SnSe (rock salt): biaxial strain in the (001) plane for a specified in-plane stress

This search finds the biaxial strain in the (001) plane for which SnSe (rock salt) reaches an in-plane stress of −2.9 GPa, with a tolerance of 0.3 GPa. Runs use PET-OMat-S in UPET. The answer must come from runs at -2, -1, +1 and +2 %, since these are the only settings that can be computed.

The search begins at +1 %, with a result of 1.2 GPa. More stretching needs more tensile stress. As the value is too high, −1 % is the next setting to try. It gives −1.3 GPa.

A straight line through the last two runs reaches the target near −2.3 %. The nearest available setting, −2 %, gives −2.9 GPa. That meets the target within the tolerance. The search stops here after three runs.